# Pressure required for a given band gap of PbTe (rock salt)

For PbTe (rock salt), the pressure is sought at which the band gap equals 0.656 eV within 0.010 eV. All runs use PBEsol in ABINIT 10.8.3. Calculations are available only at the following settings: 0, 1.5, 3 and 6 GPa.

Starting at 1.5 GPa yields 0.583 eV. Too low, and with only one point the trend is unknown. A run at 3 GPa gives 0.516 eV. On a straight line through the previous two results the target falls at about -0.1 GPa. Running at 0 GPa, the nearest setting, gives 0.653 eV. The search is complete after three runs, since the result lies within the tolerance.